# Searching among films with (110) faces for a given electron affinity

Here we search 10 films with (110) faces for an electron affinity of 3.513 eV, allowing 0.090 eV either way. Every calculation is a PBEsol run in Quantum ESPRESSO, made for one candidate before moving on. The table below gives the band gap of each candidate, taken from earlier calculations.

| candidate | crystal structure | film | band gap (eV) |
|---|---|---|---|
| In3As2P(110) | C222_1 | 5.7 Å | 1.21 |
| AlN(110) | zinc blende | 6.2 Å | 2.50 |
| ZnTe(110) | zinc blende | 13.0 Å | 1.67 |
| BeTe(110) | zinc blende | 5.9 Å | 1.04 |
| BeO(110) | P4_2/mnm | 4.9 Å | 5.09 |
| Sc3Al2N5(110) | I4/mmm | 4.3 Å | 1.20 |
| InP(110) | zinc blende | 14.5 Å | 0.98 |
| GeO2(110) | C222_1 | 13.2 Å | 0.69 |
| Si2N2O(110) | Cmc2_1 | 9.4 Å | 3.64 |
| CsI(110) | CsCl type | 15.9 Å | 3.47 |

Earlier results for films with (110) faces show that those with a larger band gap mostly have a smaller electron affinity. We use this to guide the choice.

We begin with Si2N2O(110), and its electron affinity is found to be 3.095 eV.

That is too low, so we turn to a crystal with a smaller band gap: CsI(110), whose band gap is 3.47 eV. It gives 1.499 eV.

Against expectation, CsI(110) moves us away from the target, so the band gap alone cannot guide the choice. We go on. To bring the value up, we move to In3As2P(110), whose band gap of 1.21 eV is smaller. Its result is 3.547 eV.

The search is complete: In3As2P(110) gives 3.547 eV, found after three runs.